## The pressure at which ReMo3S8 (Imm2) reaches a given mean nearest-neighbour distance

The question here is what pressure brings the mean nearest-neighbour distance of ReMo3S8 (Imm2) to 2.384 Å, within 0.001 Å. Runs with PBE+D3(BJ) in VASP are used to find it. Within this data set, results can only be looked up at 0, 1, 2 and 3 GPa.

At 0 GPa, the first calculation gives 2.392 Å. We know that pressure usually brings the atoms closer together. With the value so far too high, the next run is placed at 2 GPa. It gives 2.387 Å. Following a straight line through the two most recent runs, the target would be met at roughly 3.2 GPa. At 3 GPa, the nearest setting, the result is 2.384 Å. This meets the target of 2.384 Å within the tolerance. The search took three runs in total.